This search concerns 13 crystals of three elements, of which one with a maximum zone-centre phonon frequency without LO shift within 20.00 cm⁻¹ of 630.23 cm⁻¹ is to be found. Each candidate is evaluated separately in MACE 0.3.16 with MACE-MPA-0. For each candidate, the mean nearest-neighbour distance has been obtained in earlier calculations. These values are listed here.

| candidate | mean nearest-neighbour distance (Å) |
|---|---|
| Sc4AlN5 (R-3m) | 2.207 |
| HgPb2Se3 (Immm) | 2.970 |
| LaAlO3 (cubic perovskite) | 2.065 |
| NaSnP (P4/nmm) | 2.792 |
| PdPtSi2 (Pmc2_1) | 2.441 |
| CoCuSi2 (Pmn2_1) | 2.281 |
| HfTi3Se8 (Cmmm) | 2.667 |
| Ta2RuW (P4/mmm) | 2.779 |
| VGaC2 (R3m) | 1.919 |
| LaRu3As2 (P6/mmm) | 2.635 |
| Hg2PbS3 (P-3m1) | 2.832 |
| Zn3SeO2 (Imm2) | 2.089 |
| Al7Co2Ni5 (P2/m) | 2.479 |

Earlier results for crystals of three elements show that those with a larger mean nearest-neighbour distance mostly have a lower maximum zone-centre phonon frequency without LO shift. This is used to guide the choice of candidates.

The search begins with LaRu3As2, giving 258.66 cm⁻¹.

To bring the value up, the next pick had a smaller mean nearest-neighbour distance. It was VGaC2, whose mean nearest-neighbour distance was 1.919 Å, and the result was 627.74 cm⁻¹.

The result lies within the tolerance, and the crystal is taken as the one that was looked for.